Setting the density of GeSnSe4 (I-4) by adjusting the biaxial strain in the (001) plane

I search for the biaxial strain in the (001) plane at which the density of GeSnSe4 (I-4) comes to 4.601 g/cm³, accepting a deviation of 0.004 g/cm³. Each run is an MS2 calculation in GPAW 26.7.0. For the calculations, I am limited to -0.75, 0, +0.75 and +1.5 %.

At +1.5 % I obtain 4.576 g/cm³. With the value too low, I use the fact that stretching a crystal usually lowers its density and pick +0.75 % next. This gives 4.603 g/cm³. I am now within the tolerance of the target and stop after two runs.